## Tuning the band gap of GeO2 (Pccn) through the biaxial strain in the (001) plane

The aim of this part of the work was to locate the biaxial strain in the (001) plane for which the band gap of GeO2 (Pccn) equals 3.94 eV within a tolerance of 0.02 eV. The calculations were carried out with LAK in VASP 6.6.1. The structures entering the calculations were taken from an earlier relaxation with r2SCAN. Since runs are possible only at 0, +1.5, +3 and +4.5 %, the answer is restricted to these values.

We began at 0 %, where the calculation yields 4.04 eV. With the first run at the edge of the range giving too high a value, the search could continue in one direction only, and the run at +3 % then gave 3.76 eV. The straight line defined by the last two results crosses the target at approximately +1.1 %, so the next run was made at +1.5 %, the nearest available setting. It yields 3.93 eV. This value lies within the tolerance, so the search was complete after three runs.